## The strain along [100] under uniaxial stress at which Sr2ScTaO6 (Pmm2) reaches the minimum direct gap I was after

My question here is simple: what strain along [100] under uniaxial stress brings the minimum direct gap of Sr2ScTaO6 (Pmm2) to 1.649 eV, give or take 0.007 eV? To find out, I ran PBE calculations in VASP 6.6.1. I could only run the calculations at 0, +0.5, +1 and +1.5 %, so the answer has to come from those settings.

The first calculation, at +1.5 %, comes out at 1.572 eV. Because I had started at an extreme setting and fallen short, there was only one direction left to go. I moved to +0.5 % and obtained 1.671 eV. Since +0.5 % and +1.5 % bracket the target, the next run is at +1 %, in between. It gives 1.645 eV. That is close enough to the target of 1.649 eV, so the search ends after three runs.